This search sought the share of Sb replaced by As giving AlGa2InSb4 (Pm) a volume per atom of 27.047 Å³, within 0.300 Å³. All runs used PET-MAD-S 1.6 with UPET. Runs were possible only at 0, 25, 50, 75 and 100 %.

A first calculation at 0 % returned 30.555 Å³. An initial value above the target, obtained at the limit of the range, left settings on only one side to try. Next was 25 %: 28.920 Å³.

From a straight line through the last two points, the target lay at about 54 %. A run at the nearest available setting, 50 %, returned 27.220 Å³. As this lay within the tolerance, the search stopped here, having used three runs.